Among 9 crystals of space group P-3m1 that contain nitrogen, we look for a density of states near the Fermi level of 0.420 states/eV per atom, allowing 0.003 states/eV per atom. Candidates are calculated one after another with optB88-vdW in CP2K 2026.2. All structures had been relaxed with PBE before these calculations.

The candidates and their known mean atomic mass are as follows.

\begin{tabular}{lr}
\hline
candidate & mean atomic mass (u) \\
\hline
Ti3CN2 & 30.60 \\
WMo3N4 & 65.96 \\
TaMoN2 & 76.23 \\
ZrHf2CN2 & 81.37 \\
Ti2NbCN2 & 38.11 \\
Ti2CN & 30.44 \\
Ti2NbN3 & 38.44 \\
Zr2NbN3 & 52.90 \\
Hf2NbN3 & 81.98 \\
\hline
\end{tabular}

Since earlier results for crystals of space group P-3m1 that contain nitrogen mostly pair a higher mean atomic mass with a lower density of states near the Fermi level, we choose candidates accordingly.

The first candidate is Ti2NbCN2, with a density of states near the Fermi level of 0.377 states/eV per atom.

The value is too low, and Ti2CN, having a lower mean atomic mass of 30.44 u, is therefore examined. It gives 0.422 states/eV per atom.

The search ends here, since this crystal is the one that matches 0.420 states/eV per atom.